Which of 12 crystals that contain palladium has a density of 9.8 g/cm³ within 0.2 g/cm³? Candidates are calculated one after the other with PBEsol in GPAW. For all candidates the mean atomic mass is available in advance:

```
candidate           mean atomic mass (u)
LuPd3 (Cu3Au type)                123.56
LuPdGe (P6_3mc)                   118.01
InAu2Pd (P3m1)                    153.79
CuPdO2 (R-3m)                      50.49
TiNi2PdSi8 (Cmmm)                  41.36
CoPdSi2 (P2_1)                     55.38
ZnPdPb2 (Pmm2)                    146.55
Hg2Pd (P4/mmm)                    169.20
Zn2AgPd (P2/m)                     86.26
MnPd7 (Cmmm)                       99.98
NiPd2RuGe2 (P-6m2)                 86.31
Ti2ZnPd (P4/mmm)                   66.88
```

The selection uses a trend from earlier results for crystals that contain palladium: where the mean atomic mass is higher, the density is mostly higher. The first candidate is CuPdO2. Its density comes out as 7.6 g/cm³. Too low. Moving to a higher mean atomic mass, the next run is Zn2AgPd (mean atomic mass 86.26 u), with a result of 9.8 g/cm³. With this result the target of 9.8 g/cm³ is met. This is the crystal sought.